The search covers 11 crystals that contain sodium, looking for a minimum direct gap of 2.383 eV with a tolerance of 0.100 eV. Each candidate is calculated separately with PBEsol in Quantum ESPRESSO 7.5. For each candidate, the volume per atom is known from earlier calculations and appears in the following table.

| candidate | volume per atom (Å³) |
|---|---|
| NaInS2 (R-3m) | 20.72 |
| NaBO2 (I-42d) | 8.46 |
| NaCu7O4 (C2/m) | 13.31 |
| Na3P (Fm-3m) | 20.78 |
| CsNa2CuS2 (P4mm) | 27.35 |
| NaCO2 (P2_1/c) | 11.92 |
| NaScTe2 (I4/mcm) | 29.68 |
| NaCuO (I4/mmm) | 14.96 |
| Na2Li2SeO (R3m) | 16.58 |
| Na2ScAuF6 (Fm-3m) | 16.76 |
| NaAsPI (P4mm) | 28.96 |

For crystals that contain sodium, earlier results link a larger volume per atom with a smaller minimum direct gap in most cases, which indicates where to look next.

1. The search opens with Na3P, at 0.628 eV.
2. Since the result falls short of the target, the next choice is NaCu7O4, whose volume per atom of 13.31 Å³ is smaller. It yields 0.920 eV.
3. With the result below the target, the search moves to a smaller volume per atom and takes NaBO2 (8.46 Å³), which gives 6.426 eV.
4. Joining the last two points by a straight line gives about 12.02 Å³ as the volume per atom for the target. Among those left, NaCO2 at 11.92 Å³ is nearest, with a result of 3.416 eV.

After four runs, the search stops short of its aim. The accumulated results and the guiding rule place the volume per atom of the wanted crystal between 11.92 Å³ and 13.31 Å³. None of the remaining candidates lies in that interval, and the nearest value obtained was 3.416 eV, for NaCO2.